Finding the biaxial strain in the (001) plane that gives MgVPCl (P4/mmm) the wanted mean nearest-neighbour distance

Using PBE in Quantum ESPRESSO 7.5, we looked for the biaxial strain in the (001) plane at which the mean nearest-neighbour distance of MgVPCl (P4/mmm) comes to 2.558 Å, allowing a deviation of 0.001 Å. The available runs are restricted to -2.25, -1.5, -0.75 and 0 %, and intermediate settings were not computed.

The search began at -0.75 %, where the value is 2.563 Å.

This is too high, and since one run does not show which way to go, we made a second run at 0 %, which gives 2.558 Å.

That is close enough to the target, 2.558 Å, and the search stops here after two runs.